Fermi velocity across crystals that contain platinum: searching for a target value

To find which of 10 crystals that contain platinum has a Fermi velocity of 4.58 ×10⁵ m/s within 0.30 ×10⁵ m/s, I calculated the Fermi velocity for one candidate at a time with SCAN in GPAW. Before these calculations, the structures had been relaxed with a different method, r2SCAN. For each candidate the mean atomic mass is already available:

| candidate | mean atomic mass (u) |
|---|---|
| PtRu (WC type) | 148.1 |
| PtW (Pmma) | 189.5 |
| HgPtSi (half-Heusler) | 141.3 |
| CdPtSi (half-Heusler) | 111.9 |
| LiPtSi (half-Heusler) | 76.7 |
| PtSiPb (half-Heusler) | 143.5 |
| PtTe (NiAs type) | 161.3 |
| CuPtMo2 (P4mm) | 112.6 |
| Al2Pt (P4/mmm) | 83.0 |
| ZnPtSi (half-Heusler) | 96.2 |

What helps in picking candidates is that, for crystals that contain platinum, earlier results mostly pair a higher mean atomic mass with a lower Fermi velocity. The calculation for ZnPtSi, the first candidate, gives 10.51 ×10⁵ m/s. Too high. A higher mean atomic mass should help, so PtW is next, with a mean atomic mass of 189.5 u, and it gives 4.77 ×10⁵ m/s. So this crystal is the one, found after two runs.